Strain along [11-20] under uniaxial stress needed for a given mean nearest-neighbour distance of Ta5NbN6 (P-6)

Which strain along [11-20] under uniaxial stress gives Ta5NbN6 (P-6) a mean nearest-neighbour distance of 2.083 Å, within 0.001 Å? Runs with PET-OMAD-S in UPET are used to find it. Runs are available only at -2.4, -1.2, 0, +1.2 and +2.4 %.

The first run, at 0 %, gives 2.079 Å.

The last result was too low. The next setting was chosen on the side indicated by a known effect. That effect is that stretching a crystal usually moves its atoms apart. With +2.4 %, the value is 2.083 Å. This is within the tolerance of the target, so the search stops.